The goal is a crystal with a density of states near the Fermi level of 0.36 states/eV per atom. A deviation of up to 0.03 states/eV per atom is accepted. There are 12 films that contain zirconium to choose from. We calculate them one by one with PBEsol in GPAW. Earlier calculations give the mean nearest-neighbour distance of each candidate. The table lists these values.

<table>
<tr><th>candidate</th><th>crystal structure</th><th>film</th><th>mean nearest-neighbour distance (Å)</th></tr>
<tr><td>ZrRu(110)</td><td>CsCl type</td><td>13.7 Å</td><td>2.7414</td></tr>
<tr><td>Zr2Cu(110)</td><td>I4/mmm</td><td>11.3 Å</td><td>2.7445</td></tr>
<tr><td>Zr2Ir(101)</td><td>I4/mcm</td><td>8.5 Å</td><td>2.6469</td></tr>
<tr><td>Zr2Al(11-20)</td><td>P6_3/mmc</td><td>7.3 Å</td><td>2.8320</td></tr>
<tr><td>ZrWC2(11-20)</td><td>P-6m2</td><td>7.6 Å</td><td>2.1095</td></tr>
<tr><td>ZrGe(100)</td><td>Pnma</td><td>3.5 Å</td><td>2.6479</td></tr>
<tr><td>ZrN(10-10)</td><td>–</td><td>11 Å, N at the surface</td><td>2.2366</td></tr>
<tr><td>ZrVC2(110)</td><td>P4/mmm</td><td>6.7 Å</td><td>2.1172</td></tr>
<tr><td>ZrTi2Si6(100)</td><td>–</td><td>7 Å, Zr at the surface</td><td>2.4928</td></tr>
<tr><td>Zr2Hf2ZnAg(110)</td><td>–</td><td>9 Å, Ag at the surface</td><td>2.8360</td></tr>
<tr><td>Zr2Si(101)</td><td>I4/mcm</td><td>4.1 Å</td><td>2.6826</td></tr>
<tr><td>Zr2SiGe(100)</td><td>Pmn2_1</td><td>5.7 Å</td><td>2.5790</td></tr>
</table>

Earlier work on films that contain zirconium shows a trend. A larger mean nearest-neighbour distance mostly comes with a higher density of states near the Fermi level. The next candidate is chosen with this in mind. We start with Zr2SiGe(100). The calculated density of states near the Fermi level is 0.42 states/eV per atom. Too high. The next candidate should have a smaller mean nearest-neighbour distance. ZrN(10-10), at 2.2366 Å, gives 0.37 states/eV per atom. This meets the target of 0.36 states/eV per atom, so the search ends here.